## A crystal with a given ionisation energy among films with (110) faces

Goal: an ionisation energy of 4.173 eV, within 0.200 eV, among 14 films with (110) faces. Candidates are calculated singly with r2SCAN+D3(BJ)-ATM in the unnamed code.

Before the search, the band gap of each candidate is known from previous calculations, as listed below.

\begin{tabular}{lrrr}
\hline
candidate & crystal structure & film & band gap (eV) \\
\hline
Sr2ZnAsP(110) & Cmc2\_1 & 4.1 Å & 1.357 \\
GeO2(110) & rutile & 6.3 Å & 2.644 \\
HfSiO4(110) & I4\_1/amd & 7.0 Å & 4.875 \\
ThSiO4(110) & I4\_1/amd & 10.1 Å & 4.743 \\
Cs2PtBr6(110) & Fm-3m & 7.5 Å & 1.869 \\
YSc4AlN6(110) & – & 9 Å, Al at the surface & 0.677 \\
Rb2Se(110) & antifluorite & 11.5 Å & 2.027 \\
KF(110) & rock salt & 9.4 Å & 5.482 \\
C(110) & diamond & 18.9 Å, H-capped & 2.359 \\
AlCuSe2(110) & I-42d & 4.0 Å & 2.942 \\
CuBSe2(110) & I-42d & 3.7 Å & 2.165 \\
Sc4InN5(110) & I4/mmm & 6.8 Å & 1.369 \\
ZrO2(110) & P2\_1/c & 3.6 Å & 4.255 \\
ThCl4(110) & I4\_1/amd & 17.9 Å & 4.104 \\
\hline
\end{tabular}

Guide for the search: in earlier results for films with (110) faces, a larger band gap mostly came with a higher ionisation energy. We start with Cs2PtBr6(110) and obtain 6.658 eV. Too high, so we move to a smaller band gap. For YSc4AlN6(110), with 0.677 eV, the result is 4.097 eV. The match is within the tolerance, so the search over crystals is complete.